### Finding the biaxial strain in the (001) plane that sets the density of NiPd2PtSi4 (Pm)

At which biaxial strain in the (001) plane does the density of NiPd2PtSi4 (Pm) reach 8.79 g/cm³, within 0.01 g/cm³? Calculations with LDA in SIESTA 5.4.2 answer this. Only the values -1.5, -0.75, 0, +0.75 and +1.5 % can be sampled in the calculations.

The search begins at 0 %, which gives 8.73 g/cm³.
The value so far is too low. We know that stretching a crystal usually lowers its density. The next run therefore used -0.75 %. It gave 8.79 g/cm³.
This value is close enough to the target. The search is complete after two runs.